The thickness of a film with (11-20) faces that gives MgZn3S4 (P3m1) a chosen minimum direct gap

For MgZn3S4 (P3m1), the aim is to locate the thickness of a film with (11-20) faces at which the minimum direct gap equals 3.215 eV within 0.020 eV. The runs below were done with PBEsol in VASP 6.6.1. Calculations for this entry are available only at 3.8, 5.7, 7.7 and 9.6 Å.

The opening run is made at 9.6 Å and comes out at 2.722 eV. The opening run sat at the end of the available range and fell short of the target. Only one direction is left to try, so 5.7 Å follows, with a result of 2.886 eV. Still short of the target after a step in the right direction, the next run goes on to 3.8 Å and gives 3.217 eV. This meets the target of 3.215 eV within the tolerance, and the search is complete.